**Ga3InAs4 (P-43m) and share of Ga replaced by Al: a step-by-step search for a wanted effective hole mass**

Our question is at what share of Ga replaced by Al the effective hole mass of Ga3InAs4 (P-43m) reaches 0.25 mₑ, allowing a tolerance of 0.01 mₑ. To answer it, we run calculations with r2SCAN+D3(BJ)-ATM in the unnamed code. Only 0, 16.7, 83.3 and 100 % are available as settings for the runs, and any answer must be chosen from among them.

A first run at 0 % gives us 0.10 mₑ. Since the first run sat at the edge of the available settings and its value was too low, all remaining candidates lie on one side. Of these, 16.7 % comes next, and it gives 0.12 mₑ. The value moved toward the target without reaching it, so we take a further step to 83.3 %. The result is 0.22 mₑ. That step helped, though not enough. Going further, to 100 %, we get 0.25 mₑ. The result lies within the tolerance, which means the search is finished. Reaching 0.25 mₑ took four runs.